For HfN (rock salt), runs with PET-OMat-S in UPET search for the strain along [110] under uniaxial stress that brings the volume per atom to 11.722 Å³, within 0.006 Å³. At settings other than -0.8, 0, +0.8 and +1.6 %, no runs can be done.

Starting at 0 % yields 11.648 Å³.

The value so far is too low. Since stretching a crystal usually gives it more volume, the next run moves to +1.6 %, which gives 11.723 Å³. The target of 11.722 Å³ is met within the tolerance, and the search is complete after two runs.